Worked exercise: searching crystals that contain calcium for a given effective electron mass

Exercise: search 8 crystals that contain calcium for an effective electron mass of 0.599 mₑ. The tolerance is 0.009 mₑ. We calculate one candidate at a time with PBEsol in GPAW.

Before starting, we collect the minimum direct gap of each candidate. These results come from earlier calculations and appear in the table below.

| candidate | structure | minimum direct gap (eV) |
|---|---|---|
| SrCaHf2O6 | Fm-3m | 3.66 |
| CaTiPb2O6 | P4mm | 1.86 |
| CaHf2PbO6 | R3m | 3.89 |
| CaCd2P2 | P-3m1 | 0.88 |
| Ca2HfSnO6 | Pmm2 | 3.24 |
| Ca2NF | P-3m1 | 1.62 |
| BaCaTi2O6 | P4/mmm | 2.10 |
| CaClF | P4/nmm | 5.51 |

Earlier results give us a guide for crystals that contain calcium. The minimum direct gap and the effective electron mass mostly rise together in them. So a larger minimum direct gap points to a larger effective electron mass.

We start with Ca2NF. The calculation gives 0.359 mₑ.

Too low. Next comes CaHf2PbO6, with a larger minimum direct gap of 3.89 eV. It yields 0.446 mₑ.

The last result lies below the target. We pick CaClF, since its minimum direct gap of 5.51 eV is larger. Its result is 0.634 mₑ.

Consider the range that the search rule and the earlier results allow. The wanted minimum direct gap lies between 3.89 eV and 5.51 eV. We check the untried candidates against this range. None of them falls inside it. The best result remains 0.634 mₑ, obtained for CaClF.